## Finding a wanted density of states near the Fermi level within crystals that contain ruthenium

This search looked for a density of states near the Fermi level of 0.390 states/eV per atom, within 0.040 states/eV per atom, among 13 crystals that contain ruthenium. The density of states near the Fermi level was computed candidate by candidate with LDA (VWN) in FLEUR. The geometries came from an earlier relaxation with PBE.

The table below gives the known mean atomic mass of every candidate.

```
candidate  structure  mean atomic mass (u)
Co2IrRu       P4/mmm                   103
IrRu4          P-3m1                   119
IrRuSi2       P4/mmm                    87
LuRu5         P6/mmm                   113
Pt2Ru           Immm                   164
Ni2Ru3         P-3m1                    84
AlRu       CsCl type                    64
GdNiRuSi2      I-4m2                    75
TiCoRuW         P4mm                    98
TaCo2Ru       P4/mmm                   100
CoPdPtRu        Pmmm                   115
Sr2TiRuO6     P4/mmm                    42
VRu        CsCl type                    76
```

For crystals that contain ruthenium, earlier results indicated that the density of states near the Fermi level was mostly higher when the mean atomic mass was higher. Candidates were picked on that basis.

1. The search began with CoPdPtRu, which gave 1.640 states/eV per atom.
2. Above target, so the search moved to a lower mean atomic mass: Sr2TiRuO6 (42 u) gave 0.379 states/eV per atom.

This was the crystal sought, and the search for 0.390 states/eV per atom ended after two runs.